# Determination of the share of Si replaced by In at which HfTi3Si8 (Amm2) attains a specified lattice parameter a

The aim is a lattice parameter a of 7.41 Å (tolerance 0.01 Å) for HfTi3Si8 (Amm2), to be reached by adjusting the share of Si replaced by In. All runs are carried out with VASP 6.6.1 at the PBE level. Calculations are available only at the settings 0, 4.17, 6.25 and 12.5 %.

The initial run is carried out at 0 % and gives 7.20 Å. At the outermost setting used in the first run, the value came out too low, which leaves only the settings on one side. Of these, 6.25 % is taken next and gives 7.28 Å.

The result moved toward the target without reaching it. Continuing to 12.5 % gives 7.41 Å. The tolerance is met, and no further runs are needed. In all, three runs were made.